Which of the crystals of space group Pmma that contain germanium reaches a given density

We calculate the density of 11 crystals of space group Pmma that contain germanium one by one with MACE-MPA-0 in MACE until one reaches 3.579 g/cm³ within 0.500 g/cm³.

For all candidates, the mean atomic mass is known in advance, as the following table shows.

| candidate | mean atomic mass (u) |
|---|---|
| GeSnO4 | 42.6 |
| PdPt3SiGe | 132.1 |
| Sr6SiGeO2 | 65.8 |
| SiGe | 50.4 |
| Ni3PdSiGe | 63.9 |
| SiGeO4 | 27.5 |
| LaGeNO2 | 51.5 |
| Si3Ge | 39.2 |
| Co3PdSiGe | 64.0 |
| GeSn | 95.7 |
| PdIr3SiGe | 130.6 |

Earlier results for crystals of space group Pmma that contain germanium show that those with a higher mean atomic mass mostly have a higher density. This guides the choice of candidates.

We calculate PdIr3SiGe first and obtain 14.953 g/cm³.

Since the result is too high, the next candidate has a lower mean atomic mass. We choose Si3Ge (39.2 u) and obtain 3.094 g/cm³.

With this value within the tolerance, the search has found its crystal after two runs.